We look for a crystal with a density of 10.12 g/cm³ within 0.40 g/cm³ among 11 crystals of space group P6/mmm. Each candidate gets its own SevenNet-l3i5 calculation in SevenNet 0.13.0. Each candidate comes with a known mean atomic mass, listed below.

| candidate | mean atomic mass (u) |
|---|---|
| LaPd5 | 112 |
| InNi3Sn2 | 88 |
| KAs4ClO6 | 39 |
| Ni3Sn2Sb | 89 |
| BaAu5 | 187 |
| SrAu2 | 161 |
| CaCu5 | 60 |
| IrPb | 200 |
| ZrCo3B2 | 48 |
| KAs4BrO6 | 43 |
| KAs4IO6 | 47 |

For crystals of space group P6/mmm, earlier results link a higher mean atomic mass mostly to a higher density. We pick candidates with this in mind.

The first candidate is CaCu5, and its density comes out as 6.54 g/cm³.

Too low, so we turn to a higher mean atomic mass and pick LaPd5 (112 u). The result is 9.81 g/cm³.

With this the target 10.12 g/cm³ is reached, and this crystal is our answer. The search uses two runs.